### Finding the biaxial strain in the (001) plane that gives KNaNiF4 (I4mm) a chosen in-plane stress

The task: find the biaxial strain in the (001) plane at which KNaNiF4 (I4mm) has an in-plane stress of −3.38 GPa, to within 0.30 GPa. We compute with PBEsol in VASP. Runs are possible at -2.4, -1.2, +1.2 and +2.4 %, and at no other setting.

A first run at +2.4 % returns 2.59 GPa. The current result is too high. We use the fact that more stretching needs more tensile stress and choose −1.2 % as the next setting. This run gives −1.62 GPa. A linear estimate puts the target at about −2.7 %. The closest available setting is −2.4 %, which yields −3.48 GPa. This matches the target −3.38 GPa within the tolerance, so no further run is needed. The search uses three runs.